To find the biaxial strain in the (0001) plane at which GaPO4 (P3_121) has a strain normal to the plane of -1.298 % (within 0.100 %), calculations were run with SevenNet-0 using SevenNet. Within this data set, results can only be looked up at -2.4, -1.2, +1.2 and +2.4 %.

Starting at -1.2 %, the calculation gives 0.618 %. We know that a crystal that is stretched in a plane usually gets thinner across it. With the value so far too high, the next run is placed at +1.2 %. It gives -0.632 %. Drawing a straight line through the last two results puts the target near +2.5 %. The closest setting that can be used is +2.4 %, and it gives -1.292 %. That lies close enough to the target of -1.298 %, so no further runs are needed.